Screening crystals of three elements by effective hole mass

We look for an effective hole mass of 1.478 mₑ, within 0.080 mₑ, among 11 crystals of three elements. The candidates are calculated one after the other with PBE+D3(BJ), run in CP2K 2026.2. A different method, PBEsol, was used to relax the structures first. Before we begin, it helps to see what is known. Earlier calculations give the following band gaps for the candidates.

| candidate | structure | band gap (eV) |
|---|---|---|
| Li4HCl3 | Pm-3m | 5.1 |
| LuGaO3 | C2/m | 2.9 |
| ZnCd7Te8 | P3m1 | 0.7 |
| Ga5As4P | R3m | 0.6 |
| MgAl2O4 | spinel | 5.3 |
| K2ICl | P4/mmm | 4.3 |
| CdZnS2 | Pm | 1.4 |
| Ga3BP4 | P-43m | 1.2 |
| MgZn4O5 | Cm | 1.1 |
| Al2AsP | R3m | 1.4 |
| Mg2P2O7 | C2/m | 5.5 |

In earlier results for crystals of three elements, crystals with a larger band gap mostly show a larger effective hole mass. The choice of candidate follows this trend.

1. We begin with Ga5As4P. Its effective hole mass comes out as 0.098 mₑ.
2. The result falls short of the target. So we look for a larger band gap and take K2ICl, with 4.3 eV. Its result is 1.084 mₑ.
3. We are below the target, so the next crystal should have a larger band gap. MgAl2O4 fits, with 5.3 eV, and gives 2.292 mₑ.
4. The last two results define a straight line. It reaches the target at a band gap of roughly 4.6 eV, so we take Li4HCl3, with 5.1 eV. The result is 1.532 mₑ.

This is within the tolerance of the target, so this crystal is the one we were looking for.